Searching crystals of two elements for a given effective electron mass

Here the question is which of 11 crystals of two elements has an effective electron mass of 0.37 mₑ, within 0.02 mₑ. To answer it, I calculate the effective electron mass with PBE in GPAW 26.7.0, one crystal at a time. From earlier calculations I already know the band gap of each candidate:

```
candidate          band gap (eV)
SiC (zinc blende)            1.4
MgF2 (fluorite)              6.2
FeS2 (Pa-3)                  0.4
Y2O3 (P-3m1)                 4.2
MgS (rock salt)              2.8
Si9Ge5 (C2)                  0.6
HgS (P3_221)                 1.7
Al2Te3 (R3)                  0.6
MgO (P4_2/mnm)               3.4
SrF2 (fluorite)              6.8
MgH2 (rutile)                3.7
```

Earlier results for crystals of two elements show that those with a larger band gap mostly have a larger effective electron mass. I use this to guide my choice.

I begin the search with SrF2 and obtain an effective electron mass of 0.52 mₑ. Since the value is too high, I choose a crystal with a smaller band gap, namely Y2O3 at 4.2 eV. Its result is 0.79 mₑ. The rule of thumb fails for Y2O3: its result lies further from the target. So the band gap is only part of the picture, and I keep searching. Since the value is too high, I choose a crystal with a smaller band gap, namely FeS2 at 0.4 eV. Its result is 0.37 mₑ. With this crystal I have found the one with 0.37 mₑ, after three runs in all.